Which of 10 crystals that contain magnesium has a minimum direct gap of 1.539 eV, within 0.090 eV? We calculate the minimum direct gap with r2SCAN in GPAW, one candidate at a time. The table below lists the mean atomic mass of each candidate, which is already known:

\begin{tabular}{lrr}
\hline
candidate & structure & mean atomic mass (u) \\
\hline
NaMgF3 & cubic perovskite & 21 \\
Mg4Te3Se & P-43m & 70 \\
MgPbS2 & Pmmn & 74 \\
MgPbSeS & P-6m2 & 86 \\
MgHg3Te4 & P-43m & 142 \\
MgGeP2 & I-42d & 40 \\
Mg3ZnS4 & P3m1 & 33 \\
MgZnSi2As4 & I-4 & 56 \\
Mg2ZnHgTe3S & Pmm2 & 91 \\
Na2MgZnAs2 & P-4m2 & 48 \\
\hline
\end{tabular}

Earlier results for crystals that contain magnesium guide the search. In these crystals, the minimum direct gap is mostly smaller when the mean atomic mass is higher.

A first calculation for MgHg3Te4 yields 0.443 eV. The value falls short, so the search moves to a lower mean atomic mass. Mg2ZnHgTe3S, at 91 u, returns 1.139 eV. The last two points, on a straight line, place the target near a mean atomic mass of 62 u. We choose MgZnSi2As4, whose mean atomic mass of 56 u comes closest, and obtain 1.492 eV. That matches the target of 1.539 eV, and the search stops after three runs.